Calculations with PBEsol in VASP, performed for one candidate at a time, were used to find which of 9 crystals of two elements has a mean nearest-neighbour distance of 3.011 Å, within 0.030 Å.

The mean atomic mass of each candidate is already known and listed below.

| candidate | structure | mean atomic mass (u) |
|---|---|---|
| MgCd2 | C2/m | 83.0 |
| In6Sn | C2/m | 115.4 |
| CaHg2 | P6/mmm | 147.1 |
| Ta3W4 | C2/m | 182.6 |
| CoIr | R-3m | 125.6 |
| Ti3Fe5 | Im-3m | 52.9 |
| Ti2O3 | R-3c | 28.7 |
| MgTe | NiAs type | 76.0 |
| Al4Co3 | C2/m | 40.7 |

The choice of the next candidate was based on earlier results for crystals of two elements, in which a higher mean atomic mass mostly accompanies a larger mean nearest-neighbour distance. Starting with In6Sn, we obtain a mean nearest-neighbour distance of 3.197 Å. Next, MgCd2 was chosen for its lower mean atomic mass of 83.0 u, since the previous value was too high. It yields 3.022 Å. No other candidates were needed, because this crystal meets the target of 3.011 Å within the tolerance.